Finding the pressure at which In8Te6SeS (Cmm2) reaches a set lattice parameter b

I search for the pressure that gives In8Te6SeS (Cmm2) a lattice parameter b of 11.484 Å (tolerance 0.040 Å), calculating with PBE in VASP. I can only run the calculations at 0, 1.5, 3 and 4.5 GPa.

At 0 GPa the first run gives 12.081 Å. The value so far is too high. Since pressure usually shortens the lattice parameters, I moved to 1.5 GPa, which gives 11.758 Å. A straight line through the last two runs reaches the target at about 2.8 GPa. The nearest available setting is 3 GPa, which gives 11.484 Å. This is close enough to 11.484 Å, and the search ends.